Goal: find which of 11 crystals that contain cadmium comes to a formation energy of -0.7550 eV/atom, within 0.0500 eV/atom. I ran PBEsol in GPAW, one candidate after another.

I collected the mean nearest-neighbour distance of the candidates from earlier calculations in this table:

\begin{tabular}{lrr}
\hline
candidate & structure & mean nearest-neighbour distance (Å) \\
\hline
CdPtF6 & R-3 & 1.98 \\
Cd4SeS3 & P3m1 & 2.53 \\
MgCd2HgS4 & Cm & 2.49 \\
CdSnO3 & R32 & 2.11 \\
CdAu10Sn & C2 & 2.86 \\
KCdBi & P4/nmm & 3.21 \\
HgCdSe2 & P4/mmm & 2.82 \\
CaCdAsCl & P-6m2 & 2.68 \\
Cd2PbS3 & P-3m1 & 2.74 \\
TiCdAs2 & R3m & 2.46 \\
MgBeCd2Se4 & Pmm2 & 2.42 \\
\hline
\end{tabular}

The choice follows a trend seen earlier among crystals that contain cadmium, where a larger mean nearest-neighbour distance mostly goes with a higher formation energy. For TiCdAs2, the first one I calculated, the formation energy is -0.1221 eV/atom. To bring the value down I chose CdPtF6, with a smaller mean nearest-neighbour distance (1.98 Å). It gives -1.6709 eV/atom. To bring the value up I chose MgBeCd2Se4, with a larger mean nearest-neighbour distance (2.42 Å). It gives -0.7486 eV/atom. That is close enough to -0.7550 eV/atom, so the search ends with this crystal.